For MnFeNiPt (Pmmm), the strain along [100] under uniaxial stress is sought at which the Fermi velocity equals 3.04 ×10⁵ m/s to within 0.01 ×10⁵ m/s. The calculations use PBE in GPAW 26.7.0. Calculations are possible at -3, -1.5, 0, +1.5 and +3 % and at no other settings.

At 0 %, the first calculation yields 3.01 ×10⁵ m/s. Too low. With one run only, the direction is unclear, and a second run at +3 % is made. It yields 2.94 ×10⁵ m/s. A linear estimate through the two latest runs gives about -1.3 %. The run at the nearest setting, -1.5 %, yields 3.04 ×10⁵ m/s. The run at -1.5 % gives 3.04 ×10⁵ m/s, which meets the target. Three runs were needed in total.